This section finds the strain along [001] under uniaxial stress that gives Si2GeN4 (Pm) a volume per atom of 11.394 Å³. The tolerance is 0.008 Å³. PBE calculations in GPAW 26.7.0 are used. The available settings are -3, -2, -1 and 0 %. No other settings can be run.

The search begins at -2 %, which gives 11.290 Å³. The last result is too low, and stretching a crystal usually gives it more volume. The next setting is -1 %. It yields 11.342 Å³. A linear estimate from the last two runs puts the target near 0.0 %. We run at 0 %, the closest setting, and get 11.393 Å³. The result meets the target of 11.394 Å³ within the tolerance. The search ends after three runs.